Calculations with r2SCAN in VASP are used to find the biaxial strain in the (001) plane at which the density of MgTi2O4 (spinel) equals 3.966 g/cm³ within 0.005 g/cm³. The available settings are -1, 0, +1 and +2 %. No other setting can be run.

First, 0 %: the run gives 3.994 g/cm³.

It is known that stretching a crystal usually lowers its density. Because the current value is too high, the next run used +2 % and obtained 3.937 g/cm³.

Drawing a straight line through the last two results puts the target near +1.0 %. The run at +1 %, the nearest setting, gives 3.963 g/cm³.

Since the result is within the tolerance, the search ends.